Selecting from crystals of space group Pmmm that contain oxygen by density

Target: a density of 8.35 g/cm³ ± 0.20 g/cm³, sought among 14 crystals of space group Pmmm that contain oxygen. Each candidate is a separate PET-OMat-S calculation in UPET 0.3.1.

Known values of mean atomic mass for all candidates:

| candidate | mean atomic mass (u) |
|---|---|
| SrCaTaVO6 | 46 |
| Ba2YCu3O7 | 51 |
| TiNbV2O8 | 31 |
| ZrHfTi2O8 | 41 |
| Ba2Hf2SO5 | 74 |
| Ba2Li3LaO7 | 42 |
| Hf3VO8 | 60 |
| Ba2LaAg3O7 | 65 |
| ZrHfGe2O8 | 45 |
| ZrHfSi2O8 | 38 |
| Ge3SnO8 | 39 |
| HfTiNbVO8 | 42 |
| Ta3WO8 | 71 |
| SiGe3O8 | 31 |

Among crystals of space group Pmmm that contain oxygen, a higher mean atomic mass has mostly gone with a higher density in earlier results. The search used this as a guide.

Ba2YCu3O7 is calculated first and gives 6.21 g/cm³. With the result too low, the next choice is Ta3WO8, which has a higher mean atomic mass (71 u). The calculation gives 9.67 g/cm³. Draw a straight line through the last two results. It reaches the target near a mean atomic mass of 63 u. The closest remaining candidate is Ba2LaAg3O7 (65 u), and it gives 6.59 g/cm³. The search ended without a match. On the results gathered and the rule that guided the search, the wanted crystal should have a mean atomic mass between 65 u and 71 u, but none of the untried candidates falls in that range. The closest result was that of Ta3WO8, at 9.67 g/cm³.